Suppose we need the mean nearest-neighbour distance of WSeS (single layer) to be 2.453 Å, within 0.001 Å. Calculations with PET-OMat-S in UPET 0.3.1 tell us which biaxial strain in its plane achieves this. Calculations are available only at the following settings: -2, -1, 0, +1 and +2 %.

The first run, at +2 %, gives 2.480 Å.

The value so far is too high. Since stretching a crystal usually moves its atoms apart, the next setting to try is 0 %, which gives 2.465 Å.

Drawing a straight line through the two most recent results, the target lies at roughly −1.6 %. At the nearest setting, −2 %, the result is 2.453 Å.

That is close enough to the target of 2.453 Å, and the search stops.

The following table gathers the runs described in this section, arranged in the order in which they were performed.

| strain (%) | mean nearest-neighbour distance (Å) |
|---|---|
| 2 | 2.480 |
| 0 | 2.465 |
| −2 | 2.453 |